For HfSnSe4 (P-3m1), the biaxial strain in the (0001) plane is adjusted until the calculated maximum zone-centre phonon frequency without LO shift lies within 1 cm⁻¹ of 254 cm⁻¹. All runs use r2SCAN+D3(BJ) in VASP. Runs can be performed at -1, 0, +1 and +2 %, and at no other setting.

Starting at 0 %, the result is 263 cm⁻¹. Result above target, direction unknown. Second run at +1 %: 259 cm⁻¹. A straight line through the two most recent runs puts the target at roughly +2.2 %. The next run uses +2 %, the closest possible setting, and yields 254 cm⁻¹. The deviation from 254 cm⁻¹ is within the tolerance. The search is complete after three runs.

The runs are summarized in the following table, in chronological order.

| strain (%) | max. phonon at Γ, no LO shift (cm⁻¹) |
|---|---|
| 0 | 263 |
| 1 | 259 |
| 2 | 254 |